Crystals that contain phosphorus: screening by minimum optical phonon frequency

The question considered here is which of 11 crystals that contain phosphorus has a minimum optical phonon frequency of 102.96 cm⁻¹, within 6.00 cm⁻¹. The minimum optical phonon frequency is calculated for one candidate at a time with PET-OMat-S in UPET 0.3.1. For each of the candidates, the bulk modulus is already known from previous calculations and is shown below.

```
candidate,structure,bulk modulus (GPa)
GaIn3P4,P-43m,62.6
Hf2PN,R-3m,185.3
Rb6AsP,P-6m2,10.8
NbP,I4_1md,180.2
Al3In2Sb4P,R3m,46.1
In2SbP,R-3m,49.8
In7AsP6,R3m,56.7
Mn2P,I4/mcm,123.8
In2TlP3,I-4m2,53.7
InB3P4,P-4m2,116.4
In4Sb2AsP,P1,43.3
```

For crystals that contain phosphorus, previous results indicate that the minimum optical phonon frequency is mostly higher where the bulk modulus is higher. The choice of the next candidate is based on this trend.

For Mn2P, the first candidate, the calculation yields 167.29 cm⁻¹. Being too high, this result points to a crystal with a lower bulk modulus. The choice falls on In4Sb2AsP (43.3 GPa), which yields 32.23 cm⁻¹. The value lies below the target. The search therefore turns to InB3P4, whose bulk modulus of 116.4 GPa is higher, and obtains 84.67 cm⁻¹. The search ends without a match. From the results so far and the rule that guided the search, the wanted crystal should have a bulk modulus between 116.4 GPa and 123.8 GPa. None of the untried candidates falls in that range. The closest result was that of InB3P4, at 84.67 cm⁻¹.